**Finding the share of Ge replaced by Pb that gives GeSe (single layer) its wanted mean nearest-neighbour distance**

We ask at which share of Ge replaced by Pb the mean nearest-neighbour distance of GeSe (single layer) reaches 2.69 Å, within 0.01 Å, and answer this with calculations using PBE in GPAW. We restrict the runs to 0, 25, 62.5, 75 and 100 %, and no intermediate settings are computed.

We begin at 25 % and obtain 2.59 Å. The value lies below the target. One run alone does not reveal the direction, so we try 75 % next and obtain 2.73 Å.

A linear estimate places the target at about 61 %. Taking the nearest available setting, 62.5 %, we obtain 2.69 Å. This is within the tolerance of the target value, so the search ends.